The objective is a Fermi velocity of 6.66 ×10⁵ m/s for Ru (hcp), to within 0.01 ×10⁵ m/s, by adjusting the shear strain between [11-20] and [1-100]. Each run is a PBE calculation in VASP 6.6.1. Only the following settings can be evaluated: 0, +2.25, +4.5 and +6.75 %.

The first run, at 0 %, gives 6.75 ×10⁵ m/s. The first run used the setting at one end of the available range, and its result was too high. Only settings on one side therefore remain, and the next run uses +4.5 %. It gives 6.66 ×10⁵ m/s. This meets the tolerance, and the search is complete after two runs.